### Locating the strain along [100] under uniaxial stress at which Si3Ge (Fmm2) attains a prescribed transverse speed of sound

The question here is at which strain along [100] under uniaxial stress the transverse speed of sound of Si3Ge (Fmm2) reaches 3.689 km/s, within 0.010 km/s, and calculations with PBEsol in Quantum ESPRESSO are used to answer it. The calculations, however, can be carried out only at the settings -1, 0, +1 and +2 %, and the answer must therefore be sought among these values.

At +1 %, the starting point, the result is 3.719 km/s. Being too high, this calls for a change of setting, but its direction cannot be told from one run. A second run at −1 % gives 3.759 km/s. On a linear estimate based on the last two runs the target lies at roughly +2.5 %. Of the settings available, +2 % comes closest, and there the result is 3.671 km/s. No available setting gives a result within the tolerance. The target 3.689 km/s falls between the results for the neighbouring settings +1 % and +2 %, yet both remain too far from it. Of these, +2 % comes closest, at 3.671 km/s. Interpolating linearly between them, the target would be reached near +1.6 %.